## ZrTaNb2N4 (Pmm2) and its density: a scan of biaxial strain in the (001) plane

The aim is to find the biaxial strain in the (001) plane at which the density of ZrTaNb2N4 (Pmm2) reaches 10.00 g/cm³, to within 0.02 g/cm³. This is determined from calculations with r2SCAN in VASP. Results can only be obtained for -3, -2, -1 and 0 %.

The search begins at 0 %, which gives 9.73 g/cm³. At this stage the result is too low. It is known that stretching a crystal usually lowers its density, so the search moved to -1 %, which gave 9.87 g/cm³. A linear estimate from the last two runs puts the target at roughly -1.9 %. The closest setting available is -2 %, and it gives 10.00 g/cm³. As this is within the tolerance around the target, the search ends.